The search determines the strain along [111] under uniaxial stress at which the volume per atom of GaN (zinc blende) reaches 11.93 Å³ to within 0.02 Å³, using PBE calculations in VASP. Results are available solely for -1.5, 0, +1.5 and +3 %.

The search starts at 0 %, with 11.77 Å³.

With the current value too low, the search moves to +1.5 %, because stretching a crystal usually gives it more volume. This setting gives 11.89 Å³.

Continuing in the same direction to +3 % gives 12.01 Å³.

The search finds no suitable setting. Results for +1.5 % and +3 %, which are neighbours, bracket 11.93 Å³ without either falling within the tolerance. Interpolating linearly between them gives about +2.0 %, while the closest actual setting is +1.5 %, at 11.89 Å³.